**A search over crystals of space group Pm-3n that contain aluminium for a chosen density**

Our goal is a crystal with a density of 13.794 g/cm³, within 0.300 g/cm³, among 9 crystals of space group Pm-3n that contain aluminium. With PET-OMAD-S in UPET 0.3.1, we calculate one candidate at a time until we find one. The mean atomic mass of every candidate is known in advance and is given in the following table.

| candidate | mean atomic mass (u) |
|---|---|
| Al3Pt | 69 |
| Zr3Al | 75 |
| AlMo3 | 79 |
| AlW3 | 145 |
| V3Al | 45 |
| Nb3Al | 76 |
| AlCu3 | 54 |
| Ta3Al | 142 |
| AlRu3 | 83 |

Among crystals of space group Pm-3n that contain aluminium, earlier results show that the density is mostly higher when the mean atomic mass is higher, which gives us a sensible order in which to test the candidates. Our first choice is AlMo3. Its density is 8.786 g/cm³. Because the value is below the target, we look for a higher mean atomic mass and take AlW3 (145 u). Its result is 15.783 g/cm³. The result lies above the target. Following the rule of thumb, we pick a crystal whose mean atomic mass is lower, namely Ta3Al (142 u), and obtain 13.869 g/cm³. The search among the crystals is complete, since this one meets the target of 13.794 g/cm³.